## Finding a crystal with a chosen formation energy among crystals of four elements

We search 10 crystals of four elements for a formation energy of -0.306 eV/atom. The tolerance is 0.070 eV/atom. Candidates are calculated one at a time with PBEsol in VASP 6.6.1.

The mean nearest-neighbour distance of every candidate is known from earlier calculations. Here they are.

```
candidate    structure  mean nearest-neighbour distance (Å)
Zr2AlRh4As        R-3m                                2.629
Na2MgGeO4         Pmm2                                2.023
AlAu2BSe4          I-4                                2.244
ZrTi2Ni2Si3         Pm                                2.374
LuIn2BiO6        P-3m1                                2.156
Ga2Tl2Te3Se       Cmcm                                2.750
Ca2TiSiO6       P4/mmm                                1.964
Al5InAs3N3        P3m1                                2.093
YAl2InN4           I-4                                1.981
ScNbFeRu          P4mm                                2.650
```

The trend holds within crystals of four elements. Earlier results link a larger mean nearest-neighbour distance to a higher formation energy in most cases. So the mean nearest-neighbour distance guides the choice.

The first candidate is LuIn2BiO6. Its formation energy comes out as -2.001 eV/atom.

Too low. The next choice is ScNbFeRu, whose mean nearest-neighbour distance is larger, at 2.650 Å. Its result is -0.343 eV/atom.

This is the crystal we wanted. No further candidates are needed.